### Finding the strain along [100] under uniaxial stress at which Cd2Ge2AsP3 (C2) reaches a target mean nearest-neighbour distance

At which strain along [100] under uniaxial stress does the mean nearest-neighbour distance of Cd2Ge2AsP3 (C2) reach 2.398 Å, within 0.001 Å? Calculations with HSE06 in the unnamed code are used to find it. The available settings are -2, -1, 0, +1 and +2 %, and runs at any other setting are not possible.

A first calculation at 0 % yields 2.406 Å.

Value too high. The correction follows from the fact that stretching a crystal usually moves its atoms apart, so -2 % is run next and gives 2.398 Å. This is within the tolerance, and the search ends after two runs.